The search covers 14 crystals of space group I4/mmm. Goal: a density of 5.420 g/cm³, within 0.300 g/cm³. Each candidate is run separately with PBE in the unnamed code. Known in advance, the mean atomic mass of each candidate is listed below:

```
candidate  mean atomic mass (u)
PdCl4                        50
KCd2                         88
Li4C                          8
LaPb2                       184
Al4Co                        33
Cd2HgTe3                    135
Sc2Br                        57
Pt2I                        172
GaO4                         27
Ba2Au                       157
Hf3Si2F                     102
ZrB2                         38
La3N2                        89
Si2O                         24
```

Earlier results for crystals of space group I4/mmm show that a higher mean atomic mass mostly goes with a higher density. This guides the choice.

1. Pt2I comes first, with a density of 14.910 g/cm³.
2. Too high. A crystal with a lower mean atomic mass comes next: Li4C, at 8 u. It gives 0.982 g/cm³.
3. A straight line through the last two results puts the target at a mean atomic mass of about 60 u. Closest among those left is Sc2Br (57 u), which gives 3.180 g/cm³.
4. Joining the last two results by a straight line points to a mean atomic mass of roughly 107 u. Hf3Si2F lies nearest with 102 u and yields 8.224 g/cm³.
5. The last two points suggest, on a straight line, a mean atomic mass of about 77 u. With 88 u, KCd2 is the closest remaining choice, giving 4.329 g/cm³.
6. Linear estimate from the last two results: a mean atomic mass near 92 u. Of the remaining candidates, La3N2, at 89 u, comes nearest. Result: 5.005 g/cm³.

In total, six runs were made. Following the rule that guided the search, the results point to a mean atomic mass between 89 u and 102 u. No untried candidate has a mean atomic mass there. The closest one was La3N2, at 5.005 g/cm³. This ends the search without a match.